We sought the thickness of a hydrogen-capped film with (110) faces at which the ionisation energy of SiGe (zinc blende) reaches 4.69 eV, within 0.01 eV, using WC calculations in GPAW 26.7.0. Calculations are available only at 5.9, 7.9, 9.8 and 11.8 Å.

The starting point was 9.8 Å, which gave 4.49 eV.

The value was too low, but one run cannot show the direction. We therefore ran a second calculation at 7.9 Å and obtained 4.56 eV.

The direction was right, but the step too small. We therefore continued to 5.9 Å and obtained 4.69 eV.

This meets the tolerance. In total, the search required three runs.